### Identifying a crystal of specified band gap among crystals of space group P1 that contain sulfur

Calculations with LDA, performed in GPAW for one candidate at a time, are used to find which of 8 crystals of space group P1 that contain sulfur has a band gap of 1.37 eV to within 0.04 eV. Prior to these calculations, all structures were relaxed with r2SCAN. The mean atomic mass of each candidate is already known and is listed below.

| candidate | mean atomic mass (u) |
|---|---|
| AlGaIn2S6 | 51.9 |
| NaLiY2S4 | 42.0 |
| MgTiS3 | 33.7 |
| Zn2CdHg2PbS6 | 87.0 |
| Al2Cu2TeSeS2 | 56.5 |
| CdPb3Te2SeS | 137.5 |
| Na2H6SeSO10 | 16.2 |
| AlAgTeS | 73.6 |

In earlier results for crystals of space group P1 that contain sulfur, the crystals with a higher mean atomic mass mostly have a smaller band gap. The search makes use of this. The first calculation, for Zn2CdHg2PbS6, gives 0.78 eV. The value is below the target. A lower mean atomic mass is therefore sought, and AlAgTeS (73.6 u) is calculated next, giving 0.88 eV. Since the result is too low, the search moves to a lower mean atomic mass. The candidate Al2Cu2TeSeS2, whose mean atomic mass is 56.5 u, gives 1.12 eV. Drawing a straight line through the two most recent results, one expects the target at a mean atomic mass of roughly 38.7 u. Among those left, NaLiY2S4 (42.0 u) is nearest, and its result is 1.34 eV. It is thus the crystal that was sought, and the search ends here.